Candidates: 12 crystals that contain phosphorus. Wanted: a band gap of 1.395 eV, tolerance 0.100 eV. The band gap is computed candidate by candidate with PBEsol in GPAW. Known mean nearest-neighbour distances from earlier calculations, listed by candidate:

<table>
<tr><th>candidate</th><th>structure</th><th>mean nearest-neighbour distance (Å)</th></tr>
<tr><td>CaLiNiP2</td><td>I-4m2</td><td>2.43</td></tr>
<tr><td>Al2In6SbAsP6</td><td>Cm</td><td>2.46</td></tr>
<tr><td>Al2InP3</td><td>Imm2</td><td>2.39</td></tr>
<tr><td>P2Te2O9</td><td>Cc</td><td>1.64</td></tr>
<tr><td>Al2In2SbP3</td><td>Amm2</td><td>2.46</td></tr>
<tr><td>InPS2</td><td>P-6m2</td><td>2.51</td></tr>
<tr><td>MgPbAsP</td><td>I2_12_12_1</td><td>2.58</td></tr>
<tr><td>Al2B3As4P</td><td>Cm</td><td>2.13</td></tr>
<tr><td>CsInP2S6</td><td>Imm2</td><td>2.29</td></tr>
<tr><td>Co2W2BP</td><td>Pmn2_1</td><td>2.23</td></tr>
<tr><td>Al4Sb2AsP</td><td>P3m1</td><td>2.50</td></tr>
<tr><td>Al3PN2</td><td>Cmc2_1</td><td>1.99</td></tr>
</table>

The search relies on earlier results for crystals that contain phosphorus. In these, the band gap is mostly smaller where the mean nearest-neighbour distance is larger.

First: MgPbAsP. Result: 0.161 eV. The value is too low, so the search moves to a smaller mean nearest-neighbour distance. CsInP2S6 has 2.29 Å, and its result is 1.298 eV. This is the crystal that was looked for. The search ends here.